We sought the pressure at which the minimum optical phonon frequency of TiMoN2 (P-6m2) reached 237.47 cm⁻¹ to within 0.60 cm⁻¹, using PBE calculations in VASP 6.6.1. The available runs covered 0, 3, 6 and 9 GPa and no other settings.

The search began at 0 GPa, with a result of 233.35 cm⁻¹. Because the first run, at an extreme setting, already gave a value that was too low, the search could only move in one direction. 6 GPa came next and gave 241.74 cm⁻¹. Following a straight line through the previous two runs to about 2.9 GPa, we ran at the nearest setting, 3 GPa, and obtained 237.64 cm⁻¹. That result lay close enough to the target of 237.47 cm⁻¹, so no further runs were made.